This section determines the share of Ga replaced by In that brings the mean nearest-neighbour distance of Ga3AsP2 (Cc) to 2.4368 Å within 0.0100 Å. The calculations use PBEsol in the unnamed plane-wave code. We can run the calculation only at 0, 33.3, 66.7, 83.3 and 100 %.

A first calculation at 33.3 % returns 2.4062 Å. Too low a value and only one run leave the direction open. A second calculation at 0 % returns 2.3681 Å. A straight line through the two latest runs meets the target near 60 %. The closest setting on offer is 66.7 %. It returns 2.4392 Å. The value falls within the tolerance, which concludes the search.